Calculations with WC, run in SIESTA 5.4.2, are made one candidate at a time to find which of 12 crystals that contain tungsten reaches a density of states near the Fermi level of 0.764 states/eV per atom, within 0.030 states/eV per atom. The crystal structures had been relaxed with PBEsol before these calculations.

The known values of the mean atomic mass for all candidates are as follows.

```
candidate	structure	mean atomic mass (u)
InRu2W	Heusler	125
TiWBC	R3m	64
AlRu2W	Heusler	103
TiAl5AgW2	Fmm2	73
MnWB8	P2/m	33
TiV2WSi4	Pmm2	56
W2Mo3N5	P-6m2	73
TaAl6W	P-6m2	66
TiWCN	R3m	64
WMo6	Fmmm	109
Sr2CrWO6	Fm-3m	51
TiWCO	R3m	65
```

Earlier results indicate that, for crystals that contain tungsten, the density of states near the Fermi level is mostly higher where the mean atomic mass is higher. The choice of candidates follows this pattern.

First in line is MnWB8, with a calculated value of 0.147 states/eV per atom. To bring the value up, the search moves to a higher mean atomic mass. With 73 u, TiAl5AgW2 is chosen, and it gives 0.748 states/eV per atom. This crystal meets the target within the tolerance, which ends the search after two runs.